# Screening crystals that contain tantalum for a chosen Young's modulus

I looked among 11 crystals that contain tantalum for a Young's modulus of 477.8 GPa, within 10.0 GPa. The Young's modulus was calculated for one candidate after another, with PET-OMat-S in UPET. For each candidate, the formation energy is already known from earlier calculations. I collect these values in the following table.

| candidate | formation energy (eV/atom) |
|---|---|
| Ta3NbAl8 (P3m1) | -0.2186 |
| Zr2TaMoB8 (Pmmm) | -0.7409 |
| Ta4Co2WMo (P4/mmm) | -0.0967 |
| TaNb2P3 (Cm) | -0.9642 |
| TaW2C3 (P-6m2) | -0.2282 |
| Ti5TaSi2C4 (P-3m1) | -0.8474 |
| Ta2NbCrP4 (Pmm2) | -0.7630 |
| TaNb3Sb2As2 (Pmm2) | -0.3241 |
| Hf6TaB7 (C2/m) | -0.4507 |
| Ta2Ag (CdI2 type) | 0.3817 |
| TaVCN (P-6) | -0.5832 |

I relied on a trend seen in earlier results for crystals that contain tantalum: where the formation energy is higher, the Young's modulus mostly falls. For the first candidate, Ta2Ag, the Young's modulus is 104.1 GPa. The result lies below the target, so the next candidate was Zr2TaMoB8, with a lower formation energy of -0.7409 eV/atom. Its result is 482.6 GPa. This crystal meets the target of 477.8 GPa, and I ended the search here.